# A target volume per atom among crystals of space group Cm

Which of 9 crystals of space group Cm has a volume per atom of 18.554 Å³, within 0.800 Å³? Candidates are calculated one at a time, using PET-MAD-S 1.6 in UPET 0.3.1.

For every candidate, the mean atomic mass is already known:

```
candidate	mean atomic mass (u)
Ga6As5P	69
CsK3Se6	72
TaNb3AsP3	78
Al2GaIn3As3N3	61
Al5GaSb6	78
ScGa2In3N6	51
Ti2RuWO8	42
ScGa2B3N6	25
Cd3HgPb2Te4Se2	135
```

Earlier results for crystals of space group Cm show a trend. Those with a higher mean atomic mass mostly have a larger volume per atom. This guides the choice. Candidate one is ScGa2In3N6. Result: 13.915 Å³. The value lies below the target. A candidate with a higher mean atomic mass is needed. Ga6As5P, at 69 u, gives 22.372 Å³. A straight line through the last two results puts the target at a mean atomic mass of about 61 u. Of the remaining candidates, Al2GaIn3As3N3 comes nearest, at 61 u. It gives 18.853 Å³. Al2GaIn3As3N3 meets the target with 18.853 Å³. The search took three runs.